Among 9 crystals that contain nitrogen, the aim was to find one with a minimum direct gap of 2.4 eV, within 0.1 eV. Each candidate was calculated separately with PBEsol+D3 in SIESTA. All crystals had first been relaxed with r2SCAN, and these structures were then used for the calculations. Before the search began, the mean atomic mass of each candidate was known. It is given below.

```
candidate  structure  mean atomic mass (u)
Al2InN3       Cmc2_1                 35.13
Ga2InN3           R3                 49.38
InSiCN          P3m1                 42.23
AlGa4P4N         R3m                 44.38
Al2PN             Cm                 24.74
AlB4P4N          R3m                 20.81
KH2N        P4_2/ncm                 13.78
Al2In3N5       I-4m2                 46.85
AlIn3N4           Pc                 53.43
```

Earlier results showed a trend for crystals that contain nitrogen: those with a higher mean atomic mass mostly had a smaller minimum direct gap. This guided which candidate was tried. The first candidate was Ga2InN3, with a calculated minimum direct gap of 0.9 eV. This was too low, so a crystal with a lower mean atomic mass was chosen next: Al2PN, whose mean atomic mass was 24.74 u. It gave 2.4 eV. Since this was close enough to 2.4 eV, this crystal was the one looked for and the search ended after two runs.